## Finding the biaxial strain in the (001) plane that gives Sr2MnS4 (I4/mmm) a chosen maximum atomic spin moment

For Sr2MnS4 (I4/mmm), we search for the biaxial strain in the (001) plane that brings the maximum atomic spin moment to 3.11 μB, accepting any result within 0.01 μB. All runs use WC in SIESTA 5.4.2. The atomic positions and cell shapes had already been relaxed with PBEsol, not with the method used for these calculations. Runs are available at 0, +1.2, +2.4 and +3.6 % and at no other settings.

The search opens with a run at 0 %, which gives 2.89 μB. With the starting setting at the edge of what is available and its result below the target, the search can only proceed in one direction. It moves to +2.4 %, where the calculation returns 3.04 μB. A straight line through the last two runs reaches the target at about +3.5 %. The nearest available setting is +3.6 %, which gives 3.10 μB. With this result inside the tolerance, we stop after three runs.